The transverse strain of EuO (rock salt) should reach 0.12 %, within 0.03 %. The strain along [111] under uniaxial stress needed for this is found by PBE calculations in VASP. Only the settings -1, -0.5, +0.5 and +1 % are accessible to the calculations.

Starting at +0.5 %, the result is −0.12 %. The value so far is too low. Since a crystal that is stretched in one direction usually shrinks across it, the next setting is −1 %, which gives 0.25 %. A straight line through the two latest results meets the target near −0.47 %, so −0.5 % is run next. It gives 0.12 %. This is within tolerance of the target, 0.12 %, and the search ends after three runs.